One at a time, 15 crystals of space group P3m1 that contain nitrogen are calculated with MACE-MPA-0 in MACE until one gives a formation energy of -0.44 eV/atom within 0.06 eV/atom. Earlier calculations give the volume per atom of each candidate, as listed below.

| candidate | volume per atom (Å³) |
|---|---|
| Y2Al3BN6 | 12.526 |
| GaIn2N3 | 14.708 |
| TiNbW3N5 | 10.011 |
| NbCrN2 | 11.415 |
| HfTi3Nb2N6 | 10.384 |
| ZrHfCr2C2N2 | 10.530 |
| Mg4SiSn3N8 | 13.515 |
| In4B2Sb5N | 24.435 |
| ZrTaNb4N6 | 11.127 |
| Ta2NbVC2N2 | 10.782 |
| In6Sb2P3N | 27.506 |
| ZrHfWN3 | 11.479 |
| Y2ScAl3N6 | 13.827 |
| HgSiAsN | 19.255 |
| TiWN | 11.997 |

Earlier results for crystals of space group P3m1 that contain nitrogen indicate that those with a larger volume per atom mostly have a higher formation energy, which is used to guide the search. The calculation for TiWN comes first and returns -0.81 eV/atom. Since the value is too low, GaIn2N3 is tried next, having a larger volume per atom of 14.708 Å³. It yields -0.10 eV/atom. The linear estimate for volume per atom is about 13.410 Å³. Of the remaining candidates, Mg4SiSn3N8 (13.515 Å³) is nearest and returns -0.47 eV/atom. This crystal is the one sought, and the search ends after three runs.